## Finding the number of layers at which ZrS2 (CdI2 type) has the required ionisation energy

Calculations with PBE+D3(BJ) in VASP serve to determine the number of layers at which ZrS2 (CdI2 type) reaches an ionisation energy of 6.368 eV, within 0.003 eV. Calculations can be carried out only at the following settings: 1, 2, 3 and 4 layers.

The first run, at 1 layer, gives 6.388 eV. With the first run at the end of the available range and its result too high, all remaining candidates lie on one side. 2 layers is tried next and gives 6.366 eV. That result lies within the tolerance, so the search stops here after two runs.